For B2PN (R3m), we search for the biaxial strain in the (0001) plane that gives a strain normal to the plane of 0.338 %, within 0.070 %, using GFN1-xTB as implemented in tblite. We compute this quantity only at -2, -1, +1 and +2 %.

A first calculation at +1 % gives -0.322 %. So far the value is too low. The known trend that a crystal that is stretched in a plane usually gets thinner across it points toward -1 %, and the run there produces 0.335 %. The result meets the tolerance, and no further runs are needed.